The aim is to find the biaxial strain in the (001) plane at which the minimum direct gap of KNbO3 (P4mm) comes to 4.194 eV, within 0.010 eV, using HSE06@PBE calculations in GPAW 26.7.0. Relaxation of the structures had been done with LDA in advance. The accessible settings are limited to 0, +0.75, +1.5 and +2.25 %, and no intermediate values can be run.

Starting at 0 %, the result is 4.293 eV.

With the first run at the end of the available range and its result too high, all remaining candidates lie on one side. +1.5 % is tried next and gives 4.109 eV.

Next, a linear estimate through the last two runs gives about +0.81 %, so the run is made at +0.75 %, the nearest available. It gives 4.200 eV.

This meets the target of 4.194 eV within the tolerance, and no further runs are needed after three runs.